Finding the biaxial strain in the (0001) plane that gives SiPbP2 (P3m1) a chosen density

We want to find the biaxial strain in the (0001) plane at which SiPbP2 (P3m1) has a density of 4.95 g/cm³, within 0.01 g/cm³. To find it, we use calculations with SevenNet-l3i5+D3(BJ), carried out in SevenNet. Calculations are available only at the following settings: -1.6, -0.8, 0, +0.8 and +1.6 %.

The search begins at 0 %, where the result is 4.99 g/cm³. The value so far is too high. Since stretching a crystal usually lowers its density, the next setting should lie on the side this indicates, so we try +0.8 %. It gives 4.95 g/cm³. That is close enough to 4.95 g/cm³, and the search stops after two runs.